# Screening crystals that contain niobium for a target formation energy

We looked for a crystal with a formation energy of -0.77 eV/atom, give or take 0.10 eV/atom, among 12 crystals that contain niobium. Candidates were calculated one by one with PBEsol in VASP 6.6.1.

For each candidate, the mean atomic mass is already available:

| candidate | structure | mean atomic mass (u) |
|---|---|---|
| HfTa2NbMo4 | P4/mmm | 127.14 |
| NbAs2 | I4/mmm | 80.92 |
| TiNb2C3 | P-3m1 | 44.95 |
| NbWS4 | Cmmm | 67.50 |
| Ti3Nb2Al11 | P4mm | 39.14 |
| RbNbNCl | P-6m2 | 56.96 |
| Zr2Ta3NbSn2 | Pm | 131.95 |
| Ba3Zr2NbO9 | P4/mmm | 55.42 |
| Zr4NbC3N2 | Imm2 | 52.18 |
| Ba2YNbO6 | Fm-3m | 55.25 |
| Nb4CN3 | Pmmm | 53.21 |
| HfNbRu2Mo4 | P4/mmm | 107.17 |

Earlier results for crystals that contain niobium show that those with a higher mean atomic mass mostly have a higher formation energy. This helps decide which candidate to try next. A first calculation for Zr4NbC3N2 gives a formation energy of -1.30 eV/atom. Since that is too low, we pick NbWS4, whose mean atomic mass is higher at 67.50 u. Its result is -0.71 eV/atom. That matches the target of -0.77 eV/atom, so the search ends here.